Target elastic constant C12 in crystals with the wurtzite structure

Among 9 crystals with the wurtzite structure, one with an elastic constant C12 of 47.12 GPa, within 3.00 GPa, is sought. The elastic constant C12 is obtained with SevenNet-l3i5+D3(BJ) in SevenNet, one candidate per run. The following values of the volume per atom come from earlier calculations on the candidates.

| candidate | volume per atom (Å³) |
|---|---|
| GaAs | 22.9 |
| SiC | 10.3 |
| ZnS | 19.5 |
| ZnO | 12.2 |
| AlAs | 22.8 |
| CdTe | 34.8 |
| CdSe | 28.8 |
| CdS | 25.3 |
| InAs | 28.5 |

The candidates are crystals with the wurtzite structure. For such crystals with the wurtzite structure, earlier results link a larger volume per atom with a lower elastic constant C12 in most cases. The choice relies on this link.

Starting with ZnS, the result is 60.95 GPa. The value exceeds the target, so the search moves to a larger volume per atom. AlAs, at 22.8 Å³, gives 57.53 GPa. Fitting a straight line to the last two points gives a target volume per atom near 32.8 Å³. CdTe, with 34.8 Å³, is the nearest candidate left and gives 36.42 GPa. Joining the two most recent results by a straight line indicates a volume per atom of about 28.7 Å³. Among those left, CdSe (28.8 Å³) lies nearest and gives 44.13 GPa. The result matches the target of 47.12 GPa within the tolerance, so this crystal is the one sought.